# Dependence of the volume per atom of NaNbH3O (P-1) on pressure

The pressure is varied until the calculated volume per atom of NaNbH3O (P-1) comes within 0.100 Å³ of 11.441 Å³. All runs use PET-MAD-S 1.6 in UPET 0.3.1. Calculations can be carried out only at the following settings: 0, 3, 6 and 9 GPa.

Starting at 3 GPa, the calculation gives 10.642 Å³. At this stage the result was too low. It is known that pressure lowers the volume per atom. Accordingly, the search moved to 0 GPa, where the calculated value was 11.486 Å³. This result lies within the tolerance, and the search ended. An interpolation between the runs gives about 0.16 GPa for exactly 11.441 Å³.